Aim: find which of 9 crystals that contain cadmium reaches an effective hole mass of 1.638 mₑ, give or take 0.030 mₑ. Method GLLB-SC, program GPAW, one crystal at a time. Structure relaxation was done earlier, with PBEsol. From earlier calculations I already have the band gap of each candidate:

| candidate | band gap (eV) |
|---|---|
| RbCdH2I3O (Cc) | 4.43 |
| MgCdSeS (P3m1) | 3.25 |
| Cd3Se2S (Imm2) | 1.67 |
| CdGePbS4 (I-4) | 3.39 |
| Mg4ZnCdAs4 (Pm) | 1.21 |
| CdCO3 (R-3c) | 5.25 |
| Zn2Cd2Te2SeS (P3m1) | 1.45 |
| Mg2Cd4SeS5 (P3m1) | 2.20 |
| Zn3Cd3SeS5 (P3m1) | 2.39 |

I go by a trend from earlier results for crystals that contain cadmium: the ones with a larger band gap mostly also have a larger effective hole mass.

I begin with Cd3Se2S and get 0.281 mₑ. That is below the target. I move to a larger band gap and take CdCO3 (5.25 eV), which gives 1.651 mₑ. This is the crystal I was looking for, and the search ends after two runs.